The candidates are 15 crystals of three elements. The goal is a maximum zone-centre phonon frequency without LO shift of 454.42 cm⁻¹, within 20.00 cm⁻¹. Each candidate is calculated separately with PET-MAD-S 1.6 in UPET 0.3.1.

Earlier calculations provide the starting data. The table lists the volume per atom for each candidate.

| candidate | structure | volume per atom (Å³) |
|---|---|---|
| TaNbN | P4/nmm | 13.035 |
| Sn2Sb2Se5 | Cm | 29.102 |
| Ta3VS10 | Pmm2 | 21.633 |
| ZnPbSe2 | P6_3mc | 30.241 |
| NbBiSe4 | Cmmm | 28.162 |
| TiMoSi2 | Pmmm | 14.188 |
| WMoN2 | Pnnm | 9.981 |
| SnPb3F10 | Pmmm | 13.883 |
| Ru2Mo3N5 | P-6m2 | 10.366 |
| Ta3NbC4 | I4/mmm | 11.146 |
| TaSiC2 | R-3m | 9.846 |
| SrMgS2 | R-3m | 22.255 |
| LiBiO3 | P2_1/c | 13.458 |
| In2Ag9Au | Cmmm | 18.072 |
| KPtF3 | cubic perovskite | 16.101 |

Earlier results cover crystals of three elements. They show that a larger volume per atom mostly comes with a lower maximum zone-centre phonon frequency without LO shift. The workflow uses this to pick candidates.

1. Candidate one is NbBiSe4. It yields 220.75 cm⁻¹.
2. The value falls short of the target. A crystal with a smaller volume per atom is chosen next: Ta3VS10, at 21.633 Å³. It gives 454.23 cm⁻¹.

This crystal is the one that was looked for. The search ends here.